This memo describes a search among 9 crystals of space group P-6m2 for one with a density of 5.08 g/cm³, within 0.10 g/cm³. Candidates are calculated one by one with PBE in VASP 6.6.1.

Known values of the mean atomic mass for the candidates are as follows.

```
candidate  mean atomic mass (u)
LiCl                         21
GaAgI3                      112
TiPdSe4                      78
Si3S2                        30
GaSnAs                       88
Al5Ni                        32
ZrSi7                        36
Al4B3P                       21
MgNb2O4                      39
```

Earlier results for crystals of space group P-6m2 show that those with a higher mean atomic mass mostly have a higher density. This guides the choice of the next candidate.

1. The first candidate is GaSnAs, whose density comes out as 6.14 g/cm³.
2. Since the result exceeds the target, the next candidate should have a lower mean atomic mass. This is TiPdSe4 (78 u), which gives 5.59 g/cm³.
3. With the result too high, a candidate with a lower mean atomic mass is selected, namely MgNb2O4 at 39 u. It yields 5.03 g/cm³.

This is the crystal in question, and no further candidates are examined.